# Progress on screening crystals that contain aluminium by density

The aim here is to find, among 11 crystals that contain aluminium, one with a density of 8.744 g/cm³ to within 0.200 g/cm³. Each candidate gets its own PET-OMat-S calculation in UPET, one after the other. The mean atomic mass is already known for every candidate and is listed below.

```
candidate           mean atomic mass (u)
AlGa3InSb4As (Cm)                  91.29
AlCo2Ag3 (P2/m)                    78.08
Ti2AlAs3 (P-6m2)                   57.91
Al2S3 (Cc)                         30.03
ScAlN2 (P-4m2)                     24.99
ScAl2GaN4 (R-3m)                   28.08
AlIn3Ni2 (Cmmm)                    81.47
La2ScAlSe6 (Fm-3m)                 82.36
Mn2AlW (Heusler)                   80.17
ScAlCdCu (F-43m)                   61.97
Al2CoCu (Cmme)                     44.11
```

For crystals that contain aluminium, past results suggest that a higher density usually comes with a higher mean atomic mass. We pick candidates with that in mind.

We began with Al2CoCu, whose density comes out at 5.850 g/cm³.

The value is too low, so we went for AlCo2Ag3, which has a higher mean atomic mass of 78.08 u. It gives 8.725 g/cm³.

That matches the target of 8.744 g/cm³, so this crystal is our answer and the search is done.